## Tuning the band gap of Na2TaNbO6 (R3) by biaxial strain in the (0001) plane

For Na2TaNbO6 (R3), the question was at which biaxial strain in the (0001) plane its band gap would equal 2.74 eV, to within 0.02 eV. Runs with PBEsol in Quantum ESPRESSO were made to answer it. The crystal structures had been relaxed with PBE before these calculations were made. Runs were possible at -3, -1.5, 0, +1.5 and +3 % and at no intermediate or further settings.

At +1.5 %, the first run gave 2.66 eV. The value was too low. Since one run alone did not show which way to go, a second run followed at +3 %, giving 2.59 eV.

Drawing a straight line through the last two results placed the target near -0.2 %. The closest setting available was 0 %, and it gave 2.74 eV. This met the target within the tolerance, which concluded the search.